# Search among crystals of space group P3m1 that contain nitrogen by density

Sought is the one among 12 crystals of space group P3m1 that contain nitrogen whose density equals 4.6 g/cm³ within 0.1 g/cm³. Each candidate is calculated in turn with LDA using CP2K.

Below, each candidate appears with its known mean atomic mass.

<table>
<tr><th>candidate</th><th>mean atomic mass (u)</th></tr>
<tr><td>AlGaBN3</td><td>24.9</td></tr>
<tr><td>AlGa4InN6</td><td>42.1</td></tr>
<tr><td>Al5GaN6</td><td>24.1</td></tr>
<tr><td>Al3InN4</td><td>31.5</td></tr>
<tr><td>Al2GaB3N6</td><td>20.0</td></tr>
<tr><td>Al4InBN6</td><td>26.5</td></tr>
<tr><td>In6AsP2N3</td><td>72.3</td></tr>
<tr><td>GaB3Sb2N2</td><td>46.7</td></tr>
<tr><td>Ga6AsP2N3</td><td>49.8</td></tr>
<tr><td>Al6AsP2N3</td><td>28.4</td></tr>
<tr><td>In4SbAsN2</td><td>85.5</td></tr>
<tr><td>AlIn2AsN2</td><td>59.9</td></tr>
</table>

In earlier results for crystals of space group P3m1 that contain nitrogen, those with a higher mean atomic mass were mostly the ones with a higher density. This is used to pick the next candidate.

For Al5GaN6, the first candidate, the result is 3.9 g/cm³.

Since the result is too low, the next candidate has a higher mean atomic mass. AlGa4InN6, with 42.1 u, gives 6.0 g/cm³.

Next is Al3InN4, with a mean atomic mass of 31.5 u, closest among the remaining candidates to the estimate of 30.1 u from a straight line through the last two results. It gives 4.6 g/cm³.

The target of 4.6 g/cm³ is met within the tolerance by this crystal, and no further candidates are needed.